Among 11 crystals of space group R-3 that contain tellurium, which reaches a formation energy of -0.20 eV/atom to within 0.02 eV/atom? UPET 0.3.1 calculations with PET-OMat-S, one candidate at a time, will tell.

The mean nearest-neighbour distance of each candidate is known from earlier calculations:

```
candidate  mean nearest-neighbour distance (Å)
Cr2Te3                                   2.729
VCrTe3                                   2.742
NdMo6Te8                                 2.756
VCr3Te6                                  2.724
TlMo6Te8                                 2.755
AsTe3H                                   2.393
V2Te3                                    2.757
PTe3H                                    2.368
V3CrTe6                                  2.747
SbTe3H                                   2.429
Mn3RuTe8                                 2.622
```

Earlier results for crystals of space group R-3 that contain tellurium show that those with a larger mean nearest-neighbour distance mostly have a lower formation energy. This guides the choice of candidates.

Starting with VCr3Te6, the formation energy comes out at -0.26 eV/atom. Since that is too low, Mn3RuTe8, with a smaller mean nearest-neighbour distance of 2.622 Å, is next. Result: -0.22 eV/atom. This is the crystal that was looked for. Total: two runs.